For Ru2SiGe (P2_1), we look for the pressure that gives a lattice parameter c of 4.759 Å (within 0.002 Å). Calculations with PBEsol in VASP will tell us. The answer must come from the settings we can actually run. Those are 0, 1.5, 3 and 4.5 GPa, and only those.

Our starting point is 0 GPa. There the value is 4.770 Å. Physics tells us that pressure usually shortens the lattice parameters. The value is too high, so we step to 3 GPa. The result is 4.748 Å. A linear estimate gives about 1.5 GPa. We pick 1.5 GPa, the closest available setting. The run gives 4.759 Å. That is within the tolerance, so the search ends.